**Finding the pressure that gives CaZn2Sb2 (P-3m1) a chosen density**

We want to find the pressure at which CaZn2Sb2 (P-3m1) has a density of 5.49 g/cm³, within 0.03 g/cm³. To find it, we use calculations with PBE, carried out in VASP 6.6.1. Calculations are available only at the following settings: 0, 2, 4 and 6 GPa.

Our starting point is 4 GPa, which gives 5.68 g/cm³. The value so far is too high. Since pressure raises the density, the next setting should lie on the side this indicates, so we try 2 GPa. It gives 5.48 g/cm³.

This lies close enough to the target, and we stop here. Interpolated between the runs, the value would equal 5.49 g/cm³ at about 2.10 GPa.